On the choice of share of Sb replaced by As for a specified formation energy in Al5Ga3Sb8 (Cm)

Calculations with PBE, carried out in VASP 6.6.1, are used to find the share of Sb replaced by As at which Al5Ga3Sb8 (Cm) has a formation energy of -0.33 eV/atom, to within 0.01 eV/atom. At settings other than 0, 12.5, 62.5, 75 and 100 %, no runs could be done.

A first run is made at 62.5 %. It gives -0.30 eV/atom. Being too high, the result calls for a change of setting whose direction is not yet known. The run at 12.5 % gives -0.18 eV/atom. Drawing a straight line through the two most recent results gives an estimate of about 75 %. At the nearest available setting, 75 %, the value is -0.35 eV/atom. Between the adjacent settings 62.5 % and 75 % the result passes the target of -0.33 eV/atom without either value lying within the tolerance. The nearest result is that of 75 %, -0.35 eV/atom. Interpolating linearly, the target would be reached at about 70 %.

All runs of this section are collected in the following table in chronological order.

\begin{tabular}{lr}
\hline
share replaced (\%) & formation energy (eV/atom) \\
\hline
62.5 & -0.30 \\
12.5 & -0.18 \\
75 & -0.35 \\
\hline
\end{tabular}